### Pressure needed for a chosen mean nearest-neighbour distance in LiInO (P4/mmm)

Target: a mean nearest-neighbour distance of 2.1451 Å for LiInO (P4/mmm), within 0.0040 Å. Setting: pressure. Method: PBEsol in Quantum ESPRESSO. For this, the options are 0, 2.5, 5, 7.5 and 10 GPa, with nothing outside that list.

The first run, at 2.5 GPa, gives 2.1242 Å. 0 GPa comes next, because the value is too low and pressure usually brings the atoms closer together. This run gives 2.1470 Å. Close enough to 2.1451 Å, so no further runs are needed.